Among 9 crystals that contain barium, one is sought with a minimum direct gap of 2.3 eV, within 0.1 eV. Since each minimum direct gap must be calculated with PBEsol+D3(BJ) in SIESTA, the candidates are taken one by one.

The table below lists the volume per atom of every candidate, taken from earlier calculations.

```json
[
  {"candidate": "Ba2MgO3", "structure": "P-3m1", "volume per atom (Å³)": 16.4},
  {"candidate": "BaSrPb2O6", "structure": "Imm2", "volume per atom (Å³)": 15.3},
  {"candidate": "BaZnC2O6", "structure": "R-3m", "volume per atom (Å³)": 11.9},
  {"candidate": "BaBiBrO2", "structure": "I4mm", "volume per atom (Å³)": 21.3},
  {"candidate": "Ba2PbO4", "structure": "I4/mmm", "volume per atom (Å³)": 17.5},
  {"candidate": "BaAlSiH", "structure": "P3m1", "volume per atom (Å³)": 19.6},
  {"candidate": "BaCdC2O6", "structure": "R-3m", "volume per atom (Å³)": 13.3},
  {"candidate": "BaMgC2O6", "structure": "R-3m", "volume per atom (Å³)": 11.9},
  {"candidate": "BaSi6N8", "structure": "Imm2", "volume per atom (Å³)": 11.8}
]
```

For crystals that contain barium, earlier results indicate that a larger volume per atom mostly goes with a smaller minimum direct gap, and the choice of candidates is guided by this. The first candidate is BaCdC2O6, and its minimum direct gap comes out as 2.7 eV. This is too high, so a crystal with a larger volume per atom is chosen next: Ba2MgO3, with a volume per atom of 16.4 Å³. It gives 2.3 eV. This agrees with the target of 2.3 eV within the tolerance, which identifies the crystal sought after two runs.